At what strain along [110] under uniaxial stress does the electron mean free path at 300 K of ZrC (rock salt) reach 20.32 nm, to within 0.10 nm? This question is addressed here by calculations with PBEsol in the unnamed code. The set of settings at which calculations were possible is limited to -1.5, 0, +1.5 and +3 %.

The starting point is 0 %, for which the calculation returns 22.16 nm. This value is too high. Since a single run does not indicate in which direction to proceed, a second calculation is made at −1.5 %, which yields 22.85 nm.

A straight line through the preceding two runs meets the target at approximately +4.0 %. Since +3 % is the nearest setting available, the calculation is made there, giving 20.26 nm. The target is thus reached within the tolerance, and the search ends here.